Setting the band gap of YScSi2O7 (C2) through the biaxial strain in the (001) plane

Here is the question. At which biaxial strain in the (001) plane does the band gap of YScSi2O7 (C2) reach 4.515 eV, within 0.008 eV? We answer it with LDA calculations in CP2K. One point on the geometry. The structures come from an earlier relaxation with PBE. Nothing between the listed points is computed. The available settings are -1.5, -0.75, 0, +0.75 and +1.5 %.

First try: 0 %. That gives 4.459 eV. The result is too low. We need a second point to see the trend. At +0.75 % we get 4.425 eV. Use the last two points for a linear estimate. That gives about -1.24 %. The available setting nearest to it is -1.5 %, with 4.510 eV. That result falls inside the tolerance. The search ends here, with three runs in total.